# Screening crystals of space group P4/mmm by formation energy

Our target is a formation energy of -2.79 eV/atom, within 0.10 eV/atom, among 13 crystals of space group P4/mmm. The formation energy is calculated one crystal at a time with r2SCAN+rVV10 in the unnamed code.

The table lists the mean nearest-neighbour distance of each candidate, as known from earlier calculations.

| candidate | mean nearest-neighbour distance (Å) |
|---|---|
| Sr2ZrTiO6 | 2.143 |
| NbAlRh2 | 2.616 |
| AlNiCu2 | 2.495 |
| Ba2TaBiO6 | 2.246 |
| Mg3ZnO4 | 2.096 |
| Al3Co | 2.516 |
| BaHf2PbO6 | 2.238 |
| TaCo2Rh | 2.603 |
| AlRh2Mo | 2.597 |
| Sr3MgFe2O6 | 2.138 |
| InCuPd2 | 2.734 |
| Ca2ZrTiO6 | 2.120 |
| HfAl2PbO6 | 1.977 |

The choice is guided by earlier results for crystals of space group P4/mmm, in which those with a larger mean nearest-neighbour distance mostly have a higher formation energy.

The first candidate is Al3Co, and its formation energy comes out as -0.22 eV/atom. Since the result is above the target, we pick Mg3ZnO4, with a smaller mean nearest-neighbour distance of 2.096 Å. Result: -2.67 eV/atom. The value is too high. Going to a smaller mean nearest-neighbour distance, the next candidate is HfAl2PbO6 at 1.977 Å, giving -2.81 eV/atom. This is the crystal we were looking for, found after three runs.